# Cu2SnS3 (Cc): setting the strain normal to the plane by biaxial strain in the (001) plane

Target: a strain normal to the plane of 0.8 % for Cu2SnS3 (Cc), within 0.2 %. The setting varied is biaxial strain in the (001) plane, and each run uses PET-OMat-S in UPET 0.3.1. Only the following settings can be calculated: -2, -1, +1 and +2 %.

The first run, at +2 %, gives −1.4 %. With the result too low and given that a crystal that is stretched in a plane usually gets thinner across it, the search moves to +1 %: −0.7 %. The straight line through the two most recent runs meets the target at about −1.1 %. At −1 %, the nearest setting, the result is 0.8 %. That is close enough to 0.8 %, and the search finishes here.